Among films with (100) faces that contain indium: a crystal with a specified surface energy

One candidate at a time, the surface energy of 14 films with (100) faces that contain indium is calculated with PET-OMat-S in UPET 0.3.1 until one comes to 0.583 J/m² within 0.080 J/m².

The table sets out the mean nearest-neighbour distance of every candidate, as known from earlier calculations.

<table>
<tr><th>candidate</th><th>crystal structure</th><th>film</th><th>mean nearest-neighbour distance (Å)</th></tr>
<tr><td>V2In(100)</td><td>I4/mmm</td><td>6.3 Å</td><td>2.56</td></tr>
<tr><td>ScInN2(100)</td><td>C2/m</td><td>13.6 Å</td><td>2.25</td></tr>
<tr><td>Sc3In2N5(100)</td><td>C2/m</td><td>9.3 Å</td><td>2.18</td></tr>
<tr><td>In3AsP2(100)</td><td>I-4m2</td><td>8.5 Å</td><td>2.58</td></tr>
<tr><td>AlIn2Sb3(100)</td><td>I-4m2</td><td>9.1 Å</td><td>2.78</td></tr>
<tr><td>MgIn3(100)</td><td>I4/mmm</td><td>9.2 Å</td><td>3.23</td></tr>
<tr><td>InSnBi(100)</td><td>I4mm</td><td>7.2 Å</td><td>3.14</td></tr>
<tr><td>Y2Sc2InN5(100)</td><td>C2/m</td><td>14.4 Å</td><td>2.22</td></tr>
<tr><td>LaInRh2Sb(100)</td><td>I4mm</td><td>4.4 Å</td><td>2.62</td></tr>
<tr><td>SrAl2In2(100)</td><td>Imm2</td><td>4.7 Å</td><td>2.90</td></tr>
<tr><td>In3SbAsP(100)</td><td>Imm2</td><td>4.4 Å</td><td>2.61</td></tr>
<tr><td>GaInSb2(100)</td><td>Pmn2_1</td><td>4.5 Å</td><td>2.70</td></tr>
<tr><td>In3Sb2As(100)</td><td>I-4m2</td><td>6.8 Å</td><td>2.78</td></tr>
<tr><td>Al2GaInN4(100)</td><td>I-4</td><td>6.8 Å</td><td>1.87</td></tr>
</table>

Among films with (100) faces that contain indium, a larger mean nearest-neighbour distance has mostly gone with a lower surface energy in earlier results. The choice follows this. The search starts with In3Sb2As(100), which gives 0.389 J/m². The result falls short, so a smaller mean nearest-neighbour distance is tried: GaInSb2(100), at 2.70 Å, gives 0.327 J/m². The result for GaInSb2(100) moved away from the target, against the rule of thumb, so the mean nearest-neighbour distance is not all that counts. The search continues. As the value is below the target, In3AsP2(100) is chosen next for its smaller mean nearest-neighbour distance of 2.58 Å. It yields 0.520 J/m². This crystal is the one sought, and the search ends.